The aim of this search is to find which of 8 crystals of space group Cm has a band gap of 0.977 eV, within 0.070 eV. The band gap is calculated with B3LYP in VASP for one candidate at a time. Before these calculations, the structures were relaxed with a different method, r2SCAN. The mean atomic mass of every candidate is already known and is listed in the following table.

```
candidate,mean atomic mass (u)
Si2Sn3,82.5
Al5InAs3P3,47.3
AlGa2In2AsP4,59.5
Mg3Sc2Al3InO12,26.2
Y2Sc3Al3N8,31.6
Al4In2As3P3,54.6
Mg5PbSe4S2,59.1
Hg2TeS,140.2
```

Among crystals of space group Cm, earlier results show that those with a higher mean atomic mass mostly have a smaller band gap. This trend guided the choice of candidates.

As a starting point, Y2Sc3Al3N8 is calculated, giving a band gap of 2.388 eV. Since the result lies above the target, the next candidate should have a higher mean atomic mass. This is AlGa2In2AsP4, with 59.5 u, and its calculation gives 2.175 eV. The value exceeds the target, and the search therefore moves to a higher mean atomic mass. For Si2Sn3, with a mean atomic mass of 82.5 u, the result is 0.967 eV. This crystal is therefore the one that was sought, found after three runs.